At what strain along [0001] under uniaxial stress does the minimum direct gap of ZnSe (wurtzite) reach 1.035 eV, within 0.006 eV? To be settled by PBEsol calculations in GPAW. Structures were relaxed beforehand with PBE. Only -0.8, 0, +0.8 and +1.6 % can be run, and nothing else is available.

Run 1, at 0 %, gives 1.073 eV. Result above target, direction not yet known. A further run at −0.8 % gives 1.113 eV. Drawing a straight line through the last two points puts the target near +0.76 %. The closest setting on offer is +0.8 %. Result: 1.032 eV. This is close enough to 1.035 eV, so the search ends here, after three runs.